Which biaxial strain in the (001) plane brings the in-plane stress of Zr2WMoN4 (Cm) to -6.27 GPa, give or take 0.60 GPa? The answer comes from PET-OMAD-S calculations in UPET. At present, the runs are limited to -1, -0.5, +0.5 and +1 %.

The search opens with a run at +1 %, which gives 5.48 GPa. The value so far is too high. Since more stretching needs more tensile stress, the next run uses +0.5 %, which gives 2.83 GPa. Drawing a straight line through the last two results puts the target near -1.22 %. The closest setting on offer, -1 %, gives -5.87 GPa. With the target of -6.27 GPa met within the tolerance, the search ends.